Identifying a crystal with a given density of states near the Fermi level among crystals that contain titanium

Sequential PBEsol calculations in GPAW are used to identify, among 13 crystals that contain titanium, a crystal with a density of states near the Fermi level of 0.383 states/eV per atom within 0.020 states/eV per atom. The volume per atom of the candidates, known from previous calculations, is listed below.

\begin{tabular}{lr}
\hline
candidate & volume per atom (Å³) \\
\hline
TiAl2W3C2 (P3m1) & 13.11 \\
Sr2TiNbO6 (I4/m) & 12.35 \\
LaTiSi2 (Pmn2\_1) & 19.23 \\
TiMo5 (P2/m) & 15.29 \\
TiAl2W (P4/mmm) & 15.42 \\
Ti4C3 (Cmmm) & 11.26 \\
Ti2Nb2Si3Ge (Pmm2) & 15.19 \\
TiWSiGe (Pmm2) & 14.91 \\
TiPdGe (P4/nmm) & 15.53 \\
Ti2CrN3 (Immm) & 9.04 \\
Ti4ZnGeC2 (P-6m2) & 13.22 \\
TiTaCo6 (P-6m2) & 11.37 \\
TiFe3O6 (R3) & 9.75 \\
\hline
\end{tabular}

Previous results for crystals that contain titanium establish a tendency for the density of states near the Fermi level to be higher where the volume per atom is larger. The search makes use of this. The search starts with LaTiSi2: 0.679 states/eV per atom. Since the result is too high, the next candidate has a smaller volume per atom. TiPdGe, with 15.53 Å³, gives 0.796 states/eV per atom. The rule of thumb fails for TiPdGe, showing that volume per atom is an incomplete guide. Further candidates are evaluated. The next candidate, Ti4C3, has a smaller volume per atom of 11.26 Å³, chosen because the last result was too high. Its result is 0.429 states/eV per atom. The next candidate, TiFe3O6, has a smaller volume per atom of 9.75 Å³, chosen because the last result was too high. Its result is 0.549 states/eV per atom. TiFe3O6 departs from the assumed trend, so factors other than volume per atom also contribute. The search continues. The next candidate, Ti2CrN3, has a smaller volume per atom of 9.04 Å³, chosen because the last result was too high. Its result is 0.370 states/eV per atom. This crystal meets the criterion. The search ends after five runs.